The aim was to find the pressure at which the minimum direct gap of Al2O3 (R-3c) reached 5.833 eV, within 0.010 eV. This was determined by calculations with PBE in GPAW 26.7.0. No settings other than 0, 1.5, 3, 4.5 and 6 GPa could be used for the runs.

The search began at 4.5 GPa, where the result was 5.980 eV. This was higher than the target. A single result did not show in which direction to move, so the calculation was repeated at 3 GPa, which gave 5.907 eV. A straight line through the last two results reached the target at about 1.5 GPa. The nearest available setting was 1.5 GPa, which gave 5.832 eV. The value was within the tolerance, so the search concluded after three runs.